We sought the strain along [100] under uniaxial stress at which the mean nearest-neighbour distance of Al7Ni (Cmmm) reaches 2.6160 Å, within 0.0009 Å, using PBE calculations in VASP 6.6.1. Runs can be carried out only at -3, -2, -1 and 0 %, with no intermediate settings.

We began at 0 %, which yields 2.6297 Å. So far the value is too high. It is known that stretching a crystal usually moves its atoms apart, and the search therefore continues with -2 %, for which we obtain 2.6161 Å. Since this is within the tolerance, the search is complete after two runs.